The aim is to find, among 11 crystals that contain lanthanum, one with a shear modulus of 69.81 GPa (tolerance 3.00 GPa). Each candidate is calculated in turn with r2SCAN in VASP.

The formation energy of each candidate is known from earlier calculations:

\begin{tabular}{lrr}
\hline
candidate & structure & formation energy (eV/atom) \\
\hline
LaCuO3 & cubic perovskite & -2.28 \\
LaSn3 & Cu3Au type & -0.57 \\
La3In & Cu3Au type & -0.39 \\
LaO & rock salt & -3.12 \\
LaAlPbO4 & I4mm & -2.87 \\
KLaSn2O6 & P4/mmm & -2.41 \\
LaTe & CsCl type & -1.68 \\
LaSe & rock salt & -2.27 \\
LaS & rock salt & -2.45 \\
LaTlS2 & R-3m & -1.76 \\
LaGe3 & Cu3Au type & -0.39 \\
\hline
\end{tabular}

Previous results for crystals that contain lanthanum say that a higher formation energy mostly means a lower shear modulus, at least within this group. The search relies on that.

LaGe3 first: 41.14 GPa. Below target, so the next candidate has a lower formation energy: LaTe at -1.68 eV/atom. It gives 27.79 GPa. The rule of thumb fails for LaTe: its result is further from the target, so formation energy is not all that counts. Since the value is too low, a lower formation energy is needed. LaO, with -3.12 eV/atom, gives 68.22 GPa. LaO meets the target with 68.22 GPa, after three runs.